To find the biaxial strain in the (0001) plane that gives CrAgTeSe (R3m) a mean nearest-neighbour distance of 2.6370 Å (within 0.0020 Å), we ran a series of PBEsol calculations in VASP 6.6.1. Only the settings -1.5, 0, +1.5 and +3 % can be used here, so any value in between has to be judged from these runs.

We start at +1.5 %. This gives 2.6257 Å. The current value is too low, and stretching a crystal usually moves its atoms apart. This points to +3 % as the next setting. The run gives 2.6383 Å.

This falls inside the tolerance, so no further runs are needed. In total the search took two runs. Exactly 2.6370 Å corresponds, by interpolation between the runs, to about +2.85 %.